The biaxial strain in the (110) plane is sought at which the density of BaZrO3 (cubic perovskite) comes to 6.30 g/cm³, to within 0.01 g/cm³. Runs use AM05 with Quantum ESPRESSO. The entries for this crystal cover -1, 0, +1 and +2 % and no other settings.

The search begins at 0 % with a result of 6.22 g/cm³. The last result is too low. As stretching a crystal usually lowers its density, the next candidate is −1 %, whose run gives 6.30 g/cm³. This is within the tolerance of the target, and the search ends after two runs.